### Determination of the strain along [0001] under uniaxial stress at which CsGa7 (R-3m) attains a target mean nearest-neighbour distance

For CsGa7 (R-3m), the strain along [0001] under uniaxial stress giving a mean nearest-neighbour distance of 2.688 Å, with a tolerance of 0.001 Å, was searched for. The calculations were carried out at the LDA level using CP2K. No runs can be carried out except at -1, 0, +1 and +2 %.

The starting point was -1 %, for which 2.668 Å was found. A value that is too low has been obtained up to this point. Since stretching a crystal usually moves its atoms apart, the setting 0 % is selected next, and the result is 2.678 Å. A linear estimate from the two most recent runs gives about +1.0 %. Since +1 % is the nearest available setting, it was used. The result was 2.688 Å. The target of 2.688 Å is thus met within the tolerance, and the search is ended after three runs.